To find the biaxial strain in the (11-20) plane at which the maximum zone-centre phonon frequency without LO shift of InCuO2 (R-3m) comes to 594.31 cm⁻¹ (within 2.00 cm⁻¹), I did a series of PBE calculations with SIESTA. The setup allows runs at 0, +0.75, +1.5 and +2.25 %, but not at any other setting.

The first run, at 0 %, gave 624.65 cm⁻¹. After the first result came back too high at an end of the range, the search could only go one way. +0.75 % was next in line and returned 609.23 cm⁻¹. A straight line through the last two runs reaches the target at about +1.48 %. The nearest setting available is +1.5 %, which gave 593.35 cm⁻¹. With that, the target of 594.31 cm⁻¹ is met within the tolerance, and the search is done.

For reference, here are all of these runs in a table, in the order they were done.

```
strain (%)  max. phonon at Γ, no LO shift (cm⁻¹)
0                                         624.65
0.75                                      609.23
1.5                                       593.35
```